**Biaxial strain in the (11-20) plane required for a target volume per atom in ZnCd5Te6 (P3m1)**

Target: a volume per atom of 33.777 Å³ for ZnCd5Te6 (P3m1), to within 0.040 Å³. Variable: biaxial strain in the (11-20) plane. Calculations: bond-order, LAMMPS 22 Jul 2025. Calculations are available only at 0, +0.75, +1.5 and +2.25 %.

At 0 %, the calculation yields 32.913 Å³. It is known that stretching a crystal usually gives it more volume. As the value so far is too low, the search continued with +0.75 %. The result was 33.190 Å³.

A straight line through the last two results puts the target near +2.34 %. At +2.25 %, the nearest setting available, the value is 33.766 Å³. This satisfies the tolerance for the target value 33.777 Å³, and the search ends after three runs.

The following table lists all runs, ordered by time of execution.

```
strain (%)  volume per atom (Å³)
0                         32.913
0.75                      33.190
2.25                      33.766
```